Which biaxial strain in the (001) plane gives GeSnO2 (P4/nmm) a strain normal to the plane of 1.81 %, within 0.20 %? To find out, we ran r2SCAN+rVV10 calculations in VASP at several settings. Only the settings -3, -1.5, +1.5 and +3 % were available for the runs.

The first run, at +1.5 %, gives -0.78 %.

Because a crystal that is stretched in a plane usually gets thinner across it, a result that is too low tells us which side of the range to try next. We therefore choose -1.5 % and obtain 0.85 %.

Drawing a straight line through the two most recent points gives roughly -3.3 % for the target. The closest setting we can use is -3 %, and it yields 1.69 %.

This is within the tolerance of the target, so the search ends here.